The aim is to identify the strain along [111] under uniaxial stress for which the transverse strain of LaAlO3 (cubic perovskite) equals -0.5 % to within 0.1 %. This is addressed by calculations with GPAW 26.7.0 at the PBEsol level. Only the settings -3, -1.5, +1.5 and +3 % could be sampled in the runs.

The search is started at -3 %, which yields 0.6 %. It is known that a crystal that is stretched in one direction usually shrinks across it. With the value so far too high, -1.5 % was therefore calculated next, giving 0.3 %. A linear estimate from the last two runs places the target at about +2.5 %. The calculation is therefore performed at +3 %, the closest available setting, and yields -0.6 %. Since the deviation from -0.5 % is within the tolerance, this setting was accepted and the search was terminated after three runs.